# Finding the thickness of a film with (110) faces that gives MgO (zinc blende) the wanted mean nearest-neighbour distance

Using LAMMPS with rigid-ion Morse, I searched for the thickness of a film with (110) faces at which the mean nearest-neighbour distance of MgO (zinc blende) comes to 1.973 Å, within 0.002 Å. The runs are limited to the following settings: 6.5, 11.4, 16.3 and 21.2 Å.

The first calculation, at 11.4 Å, gives 1.957 Å.

That's too low, and one run doesn't show which way to go, so the next is at 21.2 Å. It gives 1.972 Å. Close enough to the target of 1.973 Å. Done after two runs.